The study seeks the pressure at which YScAl2O6 (R32) has a lattice parameter a of 5.161 Å, within 0.002 Å. We run PBEsol in VASP to find it. Runs are available at 0, 1.5, 3, 4.5 and 6 GPa and at no other setting.

A first calculation at 3 GPa gives 5.170 Å. The value so far is too high. Since pressure usually shortens the lattice parameters, the search moves to 4.5 GPa, which gives 5.160 Å. This falls inside the tolerance, and no further run is needed.